The task was to find which of 8 crystals of four elements had a bulk modulus of 155.2 GPa, within 4.0 GPa. The bulk modulus was calculated with PBE+D3(BJ)-ATM in the unnamed code for one candidate at a time. The table below gives the mean nearest-neighbour distance for each candidate, taken from calculations made earlier.

| candidate | structure | mean nearest-neighbour distance (Å) |
|---|---|---|
| Ba2ZrSnO6 | P4/mmm | 2.25 |
| AlGaIn2S6 | P-6m2 | 2.44 |
| Ga2In2AsP3 | Cmm2 | 2.44 |
| AlGaIn2O6 | P-6m2 | 1.97 |
| Ba2ZrHfO6 | P4/mmm | 2.27 |
| AlGaIn2Se6 | P-6m2 | 2.57 |
| ZrTiSe2S2 | P3m1 | 2.53 |
| Al2In2AsP3 | Cmm2 | 2.43 |

We used a trend seen in earlier results for crystals of four elements: a larger mean nearest-neighbour distance mostly went with a lower bulk modulus. The search began with Ga2In2AsP3. Its bulk modulus was calculated as 69.5 GPa. That was too low, so a crystal with a smaller mean nearest-neighbour distance came next: Ba2ZrHfO6, whose mean nearest-neighbour distance was 2.27 Å. It gave 157.8 GPa. With this result close enough to 155.2 GPa, the search among the crystals was complete.